We look for the biaxial strain in the (100) plane that brings the band gap of ZrO2 (P4_2/nmc) to 5.976 eV, within 0.010 eV, using HSE06@PBE calculations in GPAW. Structures had been relaxed with PBE before these calculations. The accessible settings are limited to -4.5, -3, -1.5 and 0 %.

Starting at -4.5 %, the result is 5.764 eV. With the first run at the edge of the range already too low, the remaining candidates all lie on one side. The next is -1.5 %, with 5.982 eV. The target 5.976 eV is met within the tolerance, and the search ends. For exactly 5.976 eV, interpolation between runs gives about -1.58 %.